The target is a volume per atom of 9.613 Å³, with a tolerance of 0.200 Å³, among 14 crystals that contain niobium. Each candidate is calculated in turn with PET-OMAD-S in UPET. Below, each candidate is shown with its mean atomic mass, which is available in advance.

```
candidate            mean atomic mass (u)
Ti4NbN5 (R-3m)                       35.4
Ti2NbCN2 (Imm2)                      38.1
Ta3Nb (P2/m)                        158.9
Ti4TaNbRu6 (Amm2)                    89.3
Zr3NbN4 (P-6m2)                      52.8
NbO2 (I4_1/amd)                      41.6
NbRuCN (P-6m2)                       55.0
NbGe2 (P6_222)                       79.4
HfNbPb2O6 (P4/mmm)                   78.2
NbW2Mo (C2/m)                       139.1
TiNbAl2Ru4 (P4/mmm)                  74.9
AgNbO3 (Cmcm)                        49.8
Hf2NbCN2 (P3m1)                      81.7
Nb2VCN2 (I4mm)                       46.1
```

Within crystals that contain niobium, earlier results point to a larger volume per atom for those with a higher mean atomic mass, in most cases. This serves as a guide in the search.

The search begins with Hf2NbCN2, which gives 11.352 Å³. That is too high, so a crystal with a lower mean atomic mass comes next: NbRuCN, with 55.0 u. It gives 11.803 Å³. The result for NbRuCN moved away from the target, against the rule of thumb, so mean atomic mass is not all that counts. The search goes on. Since the value is above the target, a candidate with a lower mean atomic mass is chosen: Ti4NbN5, at 35.4 u. Its result is 9.528 Å³. This crystal is the one that was looked for, found after three runs.